### Finding the strain along the line at right angles to a shortest lattice vector under uniaxial stress that gives BiSbTe2Se (single layer) a wanted electron affinity

The task: find the strain along the line at right angles to a shortest lattice vector under uniaxial stress at which BiSbTe2Se (single layer) has an electron affinity of 4.433 eV, to within 0.020 eV. Each run is a PBE0@PBE calculation in GPAW. Before these calculations, the structures had been relaxed with a different method, r2SCAN. The choice is limited to 0, +1.5, +3 and +4.5 %, the only settings at which runs can be made.

Start with 0 %: the result is 4.070 eV. The first result, taken at an end of the range, was too low. That leaves settings on one side only, so we go on with +3 %, which yields 4.303 eV. A straight line through the last two runs reaches the target at about +4.7 %. The nearest available setting is +4.5 %, which gives 4.439 eV. This is within the tolerance, so the search stops here.